### Which of the crystals that contain lithium has the maximum zone-centre phonon frequency without LO shift we want?

Among 11 crystals that contain lithium, which one has a maximum zone-centre phonon frequency without LO shift of 240 cm⁻¹, within 10 cm⁻¹? I find out with PET-MAD-S 1.6 calculations in UPET 0.3.1, one crystal at a time.

For each candidate, the volume per atom is known from earlier work, and I collect the values in the following table.

```
candidate      structure  volume per atom (Å³)
Li3Zn             I4/mmm                16.472
LiInO             P4/mmm                13.204
Li2Pd             P6/mmm                13.644
LiAgCl2             R-3m                19.297
LiIn2Cu3           P-3m1                17.962
LiInBiCl           P-6m2                32.944
Li4MgHg2Ge           R3m                17.578
RbLiNb2Se6           R32                24.875
Ac4LiHgGe2          R-3m                30.355
LiPbN           P4_2/mmc                16.888
Li2O        antifluorite                 7.966
```

To pick candidates, I rely on what earlier results show for crystals that contain lithium: those with a larger volume per atom mostly have a lower maximum zone-centre phonon frequency without LO shift. The first candidate is Li2O, and its maximum zone-centre phonon frequency without LO shift comes out as 563 cm⁻¹. I need a lower value, so I go to a crystal with a larger volume per atom. For RbLiNb2Se6, with 24.875 Å³, I get 268 cm⁻¹. Too high. The next candidate should have a larger volume per atom, so I pick Ac4LiHgGe2 (30.355 Å³), which gives 253 cm⁻¹. This is too high, so I take a crystal with a larger volume per atom next: LiInBiCl, whose volume per atom is 32.944 Å³. It gives 238 cm⁻¹. This is the crystal I was looking for, so the search ends after four runs.